The electron affinity of ZnTe (wurtzite) as a function of thickness of a film with (10-10) faces, and where it hits the target

At which thickness of a film with (10-10) faces does the electron affinity of ZnTe (wurtzite) reach 3.451 eV, within 0.020 eV? We answer this with RPBE+D3 calculations in VASP 6.6.1. Before these calculations, the structures were relaxed with PBE. The settings available for the runs are 3.8, 7.5, 11.3 and 15.1 Å, and no others.

The search opens with a run at 15.1 Å, which gives 3.524 eV. The value from the first run, made at the extreme setting, is too high. With only one direction left, we take 11.3 Å next. The result is 3.441 eV. This is close enough to 3.451 eV: 3.441 eV at 11.3 Å, found in two runs.